Among 16 crystals of four elements, we searched for one with a maximum zone-centre phonon frequency without LO shift of 394.19 cm⁻¹, within 20.00 cm⁻¹, calculating one candidate at a time with SevenNet at the SevenNet-0 level. The bulk modulus of each candidate is known from earlier calculations and is listed in the following table.

```json
[
  {"candidate": "HfTa2Nb2C5 (R3m)", "bulk modulus (GPa)": 292},
  {"candidate": "YGa2InN4 (P-42m)", "bulk modulus (GPa)": 124},
  {"candidate": "Sc2AlGa2N5 (R3m)", "bulk modulus (GPa)": 215},
  {"candidate": "Ti4WCN4 (Imm2)", "bulk modulus (GPa)": 278},
  {"candidate": "GaIn4Bi3As2 (I-4m2)", "bulk modulus (GPa)": 37},
  {"candidate": "ErNbInC (P6_3mc)", "bulk modulus (GPa)": 116},
  {"candidate": "InCuAgIr (Pmmm)", "bulk modulus (GPa)": 134},
  {"candidate": "LiYbRhSb (F-43m)", "bulk modulus (GPa)": 86},
  {"candidate": "ZrTiCrN3 (Imm2)", "bulk modulus (GPa)": 263},
  {"candidate": "Ca3CdCu2O6 (P2/m)", "bulk modulus (GPa)": 106},
  {"candidate": "Al2GaAsP2 (Cm)", "bulk modulus (GPa)": 77},
  {"candidate": "Y3Ga2Ir2Sb2 (C2/m)", "bulk modulus (GPa)": 82},
  {"candidate": "Mg4SiSnO8 (F-43m)", "bulk modulus (GPa)": 144},
  {"candidate": "Mn2HgTe2Se (P3m1)", "bulk modulus (GPa)": 44},
  {"candidate": "TiNb3CN3 (R3m)", "bulk modulus (GPa)": 284},
  {"candidate": "Cd2SiGeO6 (R3)", "bulk modulus (GPa)": 152}
]
```

In earlier results for crystals of four elements, crystals with a higher bulk modulus mostly had a higher maximum zone-centre phonon frequency without LO shift as well, which guides the selection here. For the first candidate, Ti4WCN4, the calculation gives 539.93 cm⁻¹. With the result above the target, we turned to Sc2AlGa2N5, whose bulk modulus of 215 GPa is lower, and found 722.22 cm⁻¹. For Sc2AlGa2N5, the result moved away from the target rather than toward it, indicating that more than the bulk modulus is at play. Being too high, this led us to a candidate with a lower bulk modulus, namely Al2GaAsP2 (77 GPa), for which the calculation gives 395.99 cm⁻¹. The search therefore ends with this crystal, which is the one that was sought.